This search concerns BPO4 (I-4). We want the biaxial strain in the (001) plane at which its band gap is 9.538 eV, within 0.007 eV. All runs use HSE06@PBE in GPAW 26.7.0. The crystal structures were relaxed beforehand with another method, r2SCAN. Only the settings 0, +0.75, +1.5 and +2.25 % can be used for the runs.

The search starts at 0 %, with a result of 9.571 eV. The result of the first run, at an end setting, is too high. This leaves settings on one side only. So +1.5 % is the next choice. It gives 9.499 eV.

A linear estimate from the last two runs gives about +0.69 %. The nearest setting available is +0.75 %. There we get 9.535 eV. We are close enough to 9.538 eV now, so we stop. In total we made three runs.